Calculations with rev-vdW-DF2 in Quantum ESPRESSO are used to find the pressure at which Al3B5N8 (Amm2) has a lattice parameter c of 9.615 Å, within 0.003 Å. Calculations can be carried out at 0, 2, 4 and 6 GPa and at no other settings.

The first run, at 0 GPa, gives 9.557 Å.

The first run was made at one end of the available settings, and its value was too low. Only settings on one side remain, so 4 GPa was run next. It gave 9.603 Å.

The change was in the right direction but too small. A further step to 6 GPa is made and gives 9.617 Å.

The tolerance is met, and the search is concluded after three runs.